I ran PBE in VASP to find the biaxial strain in the (0001) plane at which In2AsN (P3m1) reaches a volume per atom of 22.118 Å³. The tolerance was 0.030 Å³. The settings available to me are -1, -0.5, 0, +0.5 and +1 %, and nothing in between.

The first run, at 0 %, gives 22.270 Å³. Right now the value is too high. Since stretching a crystal usually gives it more volume, I moved to -1 %. The value there is 21.975 Å³. The linear estimate from the last two runs is about -0.52 %. I used -0.5 %, the closest setting, and got 22.122 Å³. This is close enough to 22.118 Å³. The search ends after three runs.